**A crystal with a chosen density of states near the Fermi level among films that contain iridium**

To identify which of 9 films that contain iridium has a density of states near the Fermi level of 0.49 states/eV per atom within 0.02 states/eV per atom, we calculate the candidates one at a time with PBEsol in VASP 6.6.1. Earlier calculations report the mean nearest-neighbour distance of all candidates, and the table below summarises these values.

```
candidate      crystal structure                    film  mean nearest-neighbour distance (Å)
RhIrO4(010)                 Cmmm                  12.7 Å                                1.947
ZrHfIr6(111)                   –  9 Å, Zr at the surface                                2.716
Al2FeIr(110)             Heusler                   6.2 Å                                2.513
GaNiIrBi(100)             Pmn2_1                   5.9 Å                                2.498
VIr(110)                  P4/mmm                  11.5 Å                                2.598
IrRu(110)                 P4/mmm                   7.6 Å                                2.579
TiIrO4(010)                 Cmmm                  12.9 Å                                1.938
PtIrGe2(100)              Pmn2_1                   3.7 Å                                2.463
NbIrSi(001)                 Pnma                   7.3 Å                                2.465
```

Among films that contain iridium, a larger mean nearest-neighbour distance mostly goes with a higher density of states near the Fermi level in earlier results. We use this trend to choose the next candidate.

Starting with NbIrSi(001), we find a density of states near the Fermi level of 0.75 states/eV per atom. To bring the value down, we select RhIrO4(010), whose mean nearest-neighbour distance of 1.947 Å is smaller, and obtain 0.65 states/eV per atom. Since the result is too high, the next candidate has a smaller mean nearest-neighbour distance. For TiIrO4(010) (1.938 Å), we obtain 0.48 states/eV per atom. This crystal therefore matches the target of 0.49 states/eV per atom, and the search stops after three runs.